Adjusting biaxial strain in the plane normal to [111] to set the minimum direct gap of AlN (zinc blende)

The question is at which biaxial strain in the plane normal to [111] the minimum direct gap of AlN (zinc blende) equals 4.60 eV, to within 0.01 eV. It is answered by LDA calculations carried out in the unnamed plane-wave code. Runs are available only at the following settings: -2.5, -2.08, -1.25, -0.83, 0, +0.42, +0.83, +1.67, +2.08 and +2.5 %.

First run: setting 0 %, result 4.39 eV. The value is too low, and the direction of change is not yet known. A second run at +0.42 % gives 4.29 eV. Assuming a linear dependence between the last two runs gives −0.88 %. The closest setting available, −0.83 %, yields 4.47 eV. From a linear estimate the target lies at about −1.73 %. At −2.08 %, the nearest available setting, the value is 4.57 eV. The last two results, joined by a straight line, put the target near −2.45 %. The run is made at −2.5 %, the closest available setting, and gives 4.60 eV. This value lies within the tolerance around the target of 4.60 eV, so the search stops here.